Finding the biaxial strain in the (001) plane that gives MgNi3C (Pm-3m) a chosen density

The density of MgNi3C (Pm-3m) should come to 6.67 g/cm³, within 0.02 g/cm³. The question is which biaxial strain in the (001) plane achieves this. Runs with PBEsol in the unnamed plane-wave code are used to find out. Settings are fixed in advance. They are -3.6, -2.4, -1.2 and 0 %, and runs are possible at these only.

At 0 %, the first calculation gives 6.57 g/cm³. The value so far is too low. It is known that stretching a crystal usually lowers its density. The next setting is therefore −1.2 %. It gives 6.68 g/cm³. This is within the tolerance. The search ends. Interpolation between the runs puts exactly 6.67 g/cm³ at about −1.09 %.